To locate the biaxial strain in the (0001) plane at which Li3N (P6/mmm) attains a mean nearest-neighbour distance of 2.035 Å within 0.002 Å, we performed AM05 calculations in VASP at several settings. Runs are available at -2, -1, 0, +1 and +2 % and at no other setting.

The search opens with a run at -1 %, which gives 2.006 Å. As the current result is too low and stretching a crystal usually moves its atoms apart, the search continues on the side this indicates, with +1 %. That run gives 2.025 Å. A straight line through the last two runs reaches the target at about +2.1 %. The nearest available setting is +2 %, and there the calculation gives 2.035 Å. Since this falls inside the tolerance, the search ends, after three runs in total.